This search asks at which biaxial strain in its plane the work function of TaSe2 (single layer) reaches 5.457 eV, within 0.007 eV. PBEsol calculations in GPAW answer it. Runs exist only at the following settings: -2, -1, 0, +1 and +2 %.

A first run at 0 % returns 5.443 eV. Since the value is too low and one run gives no direction, the next run goes to -2 %. It returns 5.364 eV. The last step goes the wrong way, so the next run moves to the other side, at +1 %. It gives 5.480 eV. Between 0 % and +1 % the result passes the target of 5.457 eV, but both values stay outside the tolerance and no further setting is available. The best result is 5.443 eV, at 0 %. A straight line through the two results reaches the target at about +0.4 %.

The table below gives each run in the sequence in which it took place.

| strain (%) | work function (eV) |
|---|---|
| 0 | 5.443 |
| -2 | 5.364 |
| 1 | 5.480 |